Which biaxial strain in the (001) plane gives HfNi2Si2 (I4/mmm) a density of states near the Fermi level of 0.571 states/eV per atom, within 0.006 states/eV per atom? Runs with PBE in FLEUR MaX-R8.1 settle it. Calculations can be done at -2.4, -1.2, 0, +1.2 and +2.4 % and at no other setting.

The search starts at 0 %, with a result of 0.533 states/eV per atom. The result is too low, and a single run cannot tell which way to move. At −2.4 % it is 0.609 states/eV per atom. The last two results, joined by a straight line, hit the target at about −1.2 %. A run at −1.2 %, the nearest setting, gives 0.570 states/eV per atom. That result is close enough to 0.571 states/eV per atom. The search stops after three runs.

The runs, in the order in which they were carried out, are as follows.

```
strain (%)  DOS within 0.2 eV of the Fermi level (states/eV per atom)
0                                                               0.533
−2.4                                                            0.609
−1.2                                                            0.570
```